Finding the biaxial strain in the (100) plane at which Cd6TeSe5 (Cm) reaches a target in-plane stress

At which biaxial strain in the (100) plane does the in-plane stress of Cd6TeSe5 (Cm) reach -1.046 GPa, within 0.100 GPa? We answer this with PET-MAD-S 1.6 calculations in UPET. Keep in mind that runs exist for -1.6, -0.8, +0.8 and +1.6 % only.

We start at -0.8 % and get -0.508 GPa.

The current value is too high. We know that more stretching needs more tensile stress. That points to -1.6 % as the next setting, and it gives -1.031 GPa.

This lies within the tolerance of the target, so no further runs are needed.